## Locating the thickness of a film with (10-10) faces at which AlN (wurtzite) attains a given electron affinity

The aim was to find the thickness of a film with (10-10) faces for which AlN (wurtzite) has an electron affinity of 2.892 eV, to a tolerance of 0.009 eV. Calculations were carried out with PBE in CP2K. Prior to these calculations, all structures were relaxed with PBEsol. Runs are available at 8.1, 10.8, 13.5 and 16.2 Å and at no other settings.

The first run was performed at 8.1 Å and gave 3.065 eV. An extreme setting was used for the first run, and its value exceeded the target. The remaining candidates therefore all lay to one side of it. Moving to 13.5 Å gave 2.918 eV. The value moved towards the target without reaching it. A further calculation at 16.2 Å returned 2.887 eV. With this value inside the tolerance, the search was concluded.